Which of 12 films with (11-20) faces has an ionisation energy of 8.0 eV, within 0.1 eV? The ionisation energy is calculated with PBE+D3(BJ) in GPAW, one candidate at a time. Before the property calculations, each structure was relaxed with PBE.

The candidates and their band gaps, as obtained in earlier calculations:

| candidate | crystal structure | film | band gap (eV) |
|---|---|---|---|
| In2SbAs(11-20) | R3m | 9.1 Å | 0.7 |
| ZnS(11-20) | wurtzite | 5.8 Å | 2.8 |
| MgCd2Te3(11-20) | P3m1 | 7.0 Å | 1.8 |
| Al2Ga2BiSb2P(11-20) | – | 9 Å, P at the surface | 0.6 |
| AlBN2(11-20) | – | 7 Å, N at the surface | 2.5 |
| GaInAsN(11-20) | R3m | 3.7 Å | 1.4 |
| CaClF(11-20) | P6_3/mmc | 3.9 Å | 5.3 |
| Cd2Si2SbAs3(11-20) | – | 8 Å, Sb at the surface | 0.3 |
| Li4IN(11-20) | R-3m | 5.8 Å | 1.7 |
| Al3Sb2As(11-20) | P3m1 | 8.6 Å | 0.9 |
| Al2Ga2BiSb2As(11-20) | – | 9 Å, As at the surface | 0.7 |
| Mg2PBr(11-20) | R3m | 16.9 Å | 0.9 |

The band gap serves as a guide here, since earlier results for films with (11-20) faces show that a larger band gap mostly comes with a higher ionisation energy.

Cd2Si2SbAs3(11-20) comes first and gives 4.7 eV.

Below the target. Next is CaClF(11-20), whose band gap is larger at 5.3 eV, with a result of 8.1 eV.

That is the crystal sought. Search complete after two runs.